This memo describes a search for the pressure at which AlIn5N6 (Cm) has a lattice parameter c of 8.132 Å, within 0.009 Å. Each run is a calculation with SevenNet-l3i5 in SevenNet. The available settings are limited to 0, 2.5, 5, 7.5 and 10 GPa, and no runs are possible between or beyond them.

A first run at 0 GPa gives 8.319 Å.
With the result too high, the choice of the next setting follows from the fact that pressure usually shortens the lattice parameters. Running 2.5 GPa gives 8.270 Å.
Drawing a straight line through the last two results gives about 9.5 GPa for the target. The closest setting that can be run is 10 GPa. It gives 8.138 Å.
The value falls within the tolerance of the target, which completes the search in three runs.

The following table gives each run in turn, in the same order as the calculations were done.

```
pressure (GPa)  c (Å)
0               8.319
2.5             8.270
10              8.138
```